For SnSiO4 (Cmmm), the strain along [100] under uniaxial stress is sought at which the minimum direct gap comes to 2.305 eV (within 0.009 eV). The runs use LDA in Quantum ESPRESSO 7.5. Runs are possible only at the following settings: -1, -0.5, 0, +0.5 and +1 %.

At 0 % the first run gives 2.395 eV. Since the value is too high and the direction is not yet known, the next run is at +1 %. It gives 2.306 eV. This matches the target of 2.305 eV within the tolerance, so the search ends after two runs.